A crystal with a chosen electron affinity from among films with (11-20) faces

The question here is which of 14 films with (11-20) faces has an electron affinity of 4.30 eV, within 0.04 eV. The electron affinity is calculated with HSE06+D3(BJ) in VASP 6.6.1, for one candidate at a time. It should be said that the structures were not relaxed in these calculations but had been relaxed beforehand with PBEsol. As a starting point, the following table lists the band gap for each candidate, as known from earlier calculations.

| candidate | crystal structure | film | band gap (eV) |
|---|---|---|---|
| MgGeN2(11-20) | P3m1 | 9.6 Å | 1.97 |
| AlGa2InSb4(11-20) | P3m1 | 6.6 Å | 1.03 |
| GaInSb2(11-20) | R3m | 8.9 Å | 1.24 |
| CdZnS2(11-20) | P3m1 | 5.9 Å | 3.42 |
| Al2PN(11-20) | P3m1 | 5.2 Å | 2.31 |
| HgCdTe2(11-20) | P3m1 | 9.2 Å | 1.89 |
| SrCaO2(11-20) | P-6m2 | 8.5 Å | 1.90 |
| CdHgTeSe(11-20) | R3m | 4.5 Å | 2.25 |
| Li2Ag2BrCl3(11-20) | R3m | 9.5 Å | 3.76 |
| AlGaSbP(11-20) | P3m1 | 6.1 Å | 1.03 |
| AlTlAsP(11-20) | P3m1 | 10.3 Å | 1.15 |
| AlB2Sb2As(11-20) | P3m1 | 3.8 Å | 1.81 |
| Ga3AlAs4(11-20) | P3m1 | 6.0 Å | 1.48 |
| LiInTe2(11-20) | P3m1 | 6.8 Å | 2.02 |

Earlier results for films with (11-20) faces show that those with a larger band gap mostly have a smaller electron affinity. This guides the choice among the candidates.

Taking LiInTe2(11-20) as the first candidate, we obtain an electron affinity of 3.95 eV. The value is below the target, and the next candidate is therefore Ga3AlAs4(11-20), whose band gap of 1.48 eV is smaller. Its result is 4.28 eV. That agrees with 4.30 eV within the tolerance, so this crystal is the one we were looking for.